This memo reports a search for the biaxial strain in the (10-10) plane at which LiNbO2 (P6_3/mmc) has a minimum optical phonon frequency of 59 cm⁻¹, to within 1 cm⁻¹. All runs use PBEsol in the unnamed plane-wave code. Only the following settings can be checked: -2, -1, 0, +1 and +2 %.

Starting at 0 % yields 70 cm⁻¹. Since the value is too high and the direction is not yet known, a second run was made at -2 %. It gives 78 cm⁻¹.

Drawing a straight line through the last two results puts the target near +2.8 %. At +2 %, the nearest setting available, the result is 59 cm⁻¹. Since this is within tolerance, the search ends after three runs.